Selecting from crystals that contain palladium by elastic constant C12

To find a crystal among 11 crystals that contain palladium with an elastic constant C12 of 111.6 GPa, within 4.0 GPa, the candidates were calculated one by one with PBE, using VASP.

Earlier calculations had provided the formation energy for every candidate. These values are given in the following table.

```json
[
  {"candidate": "NaScPd2 (P4/mmm)", "formation energy (eV/atom)": -0.57},
  {"candidate": "Fe2PdPt (P4/mmm)", "formation energy (eV/atom)": -0.15},
  {"candidate": "Pd3Ir (Cu3Au type)", "formation energy (eV/atom)": 0.14},
  {"candidate": "Ti2ZnPd (P4mm)", "formation energy (eV/atom)": -0.41},
  {"candidate": "CoNiPd (P3m1)", "formation energy (eV/atom)": 0.07},
  {"candidate": "Al2Pd (antifluorite)", "formation energy (eV/atom)": -0.61},
  {"candidate": "NiPdBi2 (P-3m1)", "formation energy (eV/atom)": -0.16},
  {"candidate": "Mn6FePd (Pm-3)", "formation energy (eV/atom)": 0.17},
  {"candidate": "LiPd (CsCl type)", "formation energy (eV/atom)": -0.42},
  {"candidate": "SrGa2Pd2 (I4/mmm)", "formation energy (eV/atom)": -0.70},
  {"candidate": "LaPd3 (Cu3Au type)", "formation energy (eV/atom)": -0.80}
]
```

In selecting candidates, I relied on the trend found earlier for crystals that contain palladium: those with a higher formation energy mostly showed a higher elastic constant C12. For the first candidate, Pd3Ir, the calculation gave an elastic constant C12 of 174.2 GPa. As the result lay above the target, Ti2ZnPd was taken next for its lower formation energy of -0.41 eV/atom, and it gave 110.9 GPa. This crystal met the target within the tolerance, which concluded the search after two runs.